**Pressure and the lattice parameter c of Cd5Te3Se2 (I-4m2)**

We seek the pressure that brings the lattice parameter c of Cd5Te3Se2 (I-4m2) to 30.859 Å, within 0.050 Å, using PBEsol calculations in SIESTA 5.4.2. The admissible settings are 0, 1, 2, 3 and 4 GPa, and no others.

Run 1 (0 GPa): 31.530 Å. Result so far: too high. Known relation: pressure usually shortens the lattice parameters. Next setting accordingly: 1 GPa. Value: 31.278 Å. The last two runs, joined by a straight line, put the target near 2.7 GPa. Run at 3 GPa, the closest available: 30.826 Å. This is close enough to the target, and the search ends here after three runs.